Which of 12 crystals of space group P4/mmm had an elastic constant C13 of 180.3 GPa, within 6.0 GPa? To find out, we calculated the elastic constant C13 of one candidate at a time, using MACE-MPA-0 in MACE.

For each candidate, the formation energy was available from earlier calculations, and we gathered these values into the table below.

| candidate | formation energy (eV/atom) |
|---|---|
| CoPt | −0.09 |
| ZrHfC2 | −0.95 |
| Fe5CoNiPt | −0.03 |
| ZnCuTe2 | −0.08 |
| FeCo6Pt7 | −0.11 |
| Ti2CuIr | −0.46 |
| Al4NiCu2Pt | −0.50 |
| ZnPt5Si | −0.51 |
| CoRu2W | −0.02 |
| Sr3Zr2RuO9 | −2.86 |
| Pb4Te2SeS | −0.44 |
| CoNi6Sn | −0.06 |

Among crystals of space group P4/mmm, a higher formation energy had mostly gone together with a higher elastic constant C13 in earlier results. This pattern helped us decide which candidate to try.

Our first calculation was for ZrHfC2, which gave 148.8 GPa. This was too low, so next we chose a crystal with a higher formation energy: ZnPt5Si, whose formation energy is −0.51 eV/atom. It gave 149.5 GPa. The last value was too low, so we looked for a higher formation energy. With −0.11 eV/atom, FeCo6Pt7 fit, and it gave 181.7 GPa. Its result fell within the tolerance of the target, and we ended the search after three runs.